The task is to identify which of 8 crystals that contain rubidium has a bulk modulus within 1.0 GPa of 17.0 GPa, calculating the bulk modulus with PET-OMAD-S in UPET 0.3.1 for one candidate at a time. The candidates and their mean nearest-neighbour distances, as obtained in earlier calculations, are as follows.

| candidate | structure | mean nearest-neighbour distance (Å) |
|---|---|---|
| RbO | Immm | 2.15 |
| CsRbPdC2 | P3m1 | 2.18 |
| RbGeI3 | cubic perovskite | 3.15 |
| RbZnF3 | cubic perovskite | 2.22 |
| RbSnI3 | cubic perovskite | 3.31 |
| RbKBr2 | P4/mmm | 3.36 |
| RbN3 | P4/mmm | 1.66 |
| RbScS2 | R-3m | 2.75 |

Earlier results show a trend for crystals that contain rubidium. Those whose mean nearest-neighbour distance is larger mostly have a lower bulk modulus, and this guides the selection.

First, RbScS2 is calculated. Its bulk modulus is 51.3 GPa. To bring the value down, RbKBr2 is chosen for its larger mean nearest-neighbour distance of 3.36 Å. It yields 14.3 GPa. Linear estimate from the last two results: a mean nearest-neighbour distance of about 3.32 Å. Nearest remaining candidate: RbSnI3 (3.31 Å). Result: 14.6 GPa. To bring the value up, RbGeI3 is chosen for its smaller mean nearest-neighbour distance of 3.15 Å. It yields 19.7 GPa. With four runs completed, the results and the guiding rule narrow the mean nearest-neighbour distance of the wanted crystal to the range from 3.15 Å to 3.31 Å. The candidate list contains no untried crystal in this range, so the search ends here. The nearest result was 14.6 GPa, for RbSnI3.